Searching crystals of space group Pmm2 for a target maximum zone-centre phonon frequency without LO shift

Which of these 15 crystals of space group Pmm2 reaches a maximum zone-centre phonon frequency without LO shift of 599.0 cm⁻¹, to within 10.0 cm⁻¹? To find out, we run PET-OMat-S calculations in UPET, one crystal after another. Here is the mean nearest-neighbour distance for each candidate, as found in earlier calculations.

```json
[
  {"candidate": "Ti2Ni3PdSi2", "mean nearest-neighbour distance (Å)": 2.481},
  {"candidate": "NbMoN2", "mean nearest-neighbour distance (Å)": 2.205},
  {"candidate": "Mn4Fe3CoPt4", "mean nearest-neighbour distance (Å)": 2.610},
  {"candidate": "W3Mo5N8", "mean nearest-neighbour distance (Å)": 2.168},
  {"candidate": "FeNi6Pt", "mean nearest-neighbour distance (Å)": 2.501},
  {"candidate": "In2Ni3Cu2Ag", "mean nearest-neighbour distance (Å)": 2.613},
  {"candidate": "AlGaSbP", "mean nearest-neighbour distance (Å)": 2.491},
  {"candidate": "Ti2NbMoSi8", "mean nearest-neighbour distance (Å)": 2.513},
  {"candidate": "Sr2Al2GaGe", "mean nearest-neighbour distance (Å)": 2.831},
  {"candidate": "TiTaW2Si4", "mean nearest-neighbour distance (Å)": 2.579},
  {"candidate": "Ta5NbPtIr", "mean nearest-neighbour distance (Å)": 2.651},
  {"candidate": "AlBAsN", "mean nearest-neighbour distance (Å)": 1.824},
  {"candidate": "NbPtIrMo5", "mean nearest-neighbour distance (Å)": 2.568},
  {"candidate": "ZrTiV2Si4", "mean nearest-neighbour distance (Å)": 2.535},
  {"candidate": "Ti5Ta3Si8", "mean nearest-neighbour distance (Å)": 2.597}
]
```

The search draws on a trend seen in earlier results for crystals of space group Pmm2: a larger mean nearest-neighbour distance mostly comes with a lower maximum zone-centre phonon frequency without LO shift.

We start with Ti5Ta3Si8, which gives 403.8 cm⁻¹.

Too low, so we pick a candidate with a smaller mean nearest-neighbour distance. NbMoN2 has 2.205 Å and gives 600.2 cm⁻¹.

The result lies within the tolerance, which makes this crystal the answer.